## Selecting from crystals of space group P4/mmm by their Grüneisen parameters

Among 10 crystals of space group P4/mmm, the task is to identify a crystal whose Grüneisen parameter equals 1.33 within 0.02. Each candidate in turn is calculated with PBEsol in VASP 6.6.1.

The bulk modulus of each candidate, known from earlier calculations, is listed in the table below.

```
candidate  bulk modulus (GPa)
Al2Ir                  155.56
K4SeS                   18.70
Ta3Nb                  203.50
Sr2CaBiN                50.84
La2PSe                  79.69
TaRh                   262.26
ZrTiN2                 276.68
Hg2Ir                  129.65
La2PS                   84.86
La2PTe                  71.20
```

The choice was guided by a trend seen in earlier results for crystals of space group P4/mmm, namely that a higher bulk modulus mostly comes with a larger Grüneisen parameter. As a starting point, Sr2CaBiN is calculated, giving a Grüneisen parameter of 1.41. This is too high, so a crystal with a lower bulk modulus is tried next: K4SeS, whose bulk modulus is 18.70 GPa. It gives 1.33. This crystal is therefore the one that was sought, found after two runs.